Setting the density of Li6SeC (P-6m2) by means of the pressure

The question here is at which pressure the density of Li6SeC (P-6m2) reaches 2.256 g/cm³, within 0.030 g/cm³. I answered it with PET-OMAD-S calculations in UPET 0.3.1. I could run the calculations only at the following settings: 0, 3, 6 and 12 GPa.

The starting point was 0 GPa, where the value came out as 2.108 g/cm³.

It is known that pressure raises the density. Because the current value was too low, this pointed to 3 GPa as the next setting, and the run there gave 2.267 g/cm³.

Since this value lies within the tolerance, no further runs were needed, and the search took two runs in total.